Which of 17 elemental crystals has a density of states near the Fermi level of 0.549 states/eV per atom, within 0.010 states/eV per atom? The density of states near the Fermi level is calculated for one candidate at a time, with r2SCAN+D3(BJ) in GPAW.

The volume per atom of every candidate is known from earlier calculations. We list them below.

```
candidate  structure  volume per atom (Å³)
Mg               hcp                22.043
Au               fcc                17.505
P              Pm-3m                14.164
Na               hcp                36.311
Sn           diamond                34.791
Br            I4/mmm                28.605
In               hcp                25.755
In            I4/mmm                25.530
Sb             Pm-3m                28.759
Sn             Pm-3m                27.998
Lu               hcp                28.385
Mg               bcc                21.948
Ag               bcc                17.052
Br              Immm                29.800
Si             Pm-3m                15.911
In               fcc                25.601
Na               bcc                36.239
```

For elemental crystals, earlier results link the volume per atom and the density of states near the Fermi level. A larger volume per atom mostly means a higher density of states near the Fermi level. The choice of candidates follows this rule.

For In (fcc), the first candidate, the calculated density of states near the Fermi level is 0.410 states/eV per atom.

This is under the target. Next is Br (I4/mmm), with a larger volume per atom of 28.605 Å³. The result is 0.420 states/eV per atom.

This is too low, so the next candidate has a larger volume per atom: Sb, with 28.759 Å³. It gives 0.442 states/eV per atom.

The value falls short of the target. Br (Immm), whose volume per atom is larger at 29.800 Å³, is calculated next. It gives 0.550 states/eV per atom.

This crystal meets the target. The search took four runs.